## On the pressure at which Cu2PF (R-3m) attains a set mean nearest-neighbour distance

The search concerns Cu2PF (R-3m): which pressure gives a mean nearest-neighbour distance of 2.293 Å, within 0.001 Å? It is carried out with PBEsol in VASP 6.6.1. Only the settings 0, 2, 4 and 6 GPa can be used for runs.

At 0 GPa, the first result is 2.322 Å. The value so far is too high. Since pressure usually brings the atoms closer together, 2 GPa was run next. It gave 2.313 Å. A straight line through the last two runs reaches the target at about 6.4 GPa. The nearest available setting, 6 GPa, gives 2.294 Å. With this, the target of 2.293 Å is matched within the tolerance. The search ends here.